### Worked example: choosing from single layers that contain chlorine by effective electron mass

Worked exercise: from a list of 11 single layers that contain chlorine, identify one with an effective electron mass of 0.40 mₑ, give or take 0.03 mₑ. The calculations use PBEsol in the unnamed plane-wave code and are done one by one. We begin with the band gap of each candidate, known from previous calculations and set out below.

| candidate | band gap (eV) |
|---|---|
| NaNbCl6 | 2.338 |
| Ba3ICl5 | 4.949 |
| Zr4IN4Cl3 | 1.763 |
| CrClO | 0.639 |
| CaHCl | 3.757 |
| Pb3ICl5 | 2.833 |
| Sn2SbPCl2 | 0.789 |
| Sn2AsPCl2 | 1.524 |
| Zr4BrN4Cl3 | 1.781 |
| Sn2BiPCl2 | 0.378 |
| Sn3ICl5 | 2.214 |

For single layers that contain chlorine, earlier results indicate that the effective electron mass is mostly larger where the band gap is larger. We let this steer the search. Take Sn2BiPCl2 first. Its calculated effective electron mass is 0.09 mₑ. Since the value is too low, we choose Sn2SbPCl2, with a larger band gap of 0.789 eV, and obtain 0.12 mₑ. The straight line through the last pair of results reaches the target at a band gap of about 4.625 eV. We therefore take Ba3ICl5, whose band gap is 4.949 eV, and find 0.54 mₑ. A linear estimate from the last two results points to a band gap of roughly 3.562 eV. Among those not yet tried, CaHCl lies nearest with 3.757 eV, and we obtain 0.59 mₑ. This result for CaHCl runs against the rule of thumb, showing that other things besides the band gap matter. The search continues. To bring the value down, we move to Pb3ICl5, whose band gap of 2.833 eV is smaller. Its result is 0.39 mₑ. The answer is Pb3ICl5, which gives 0.39 mₑ. This took five runs.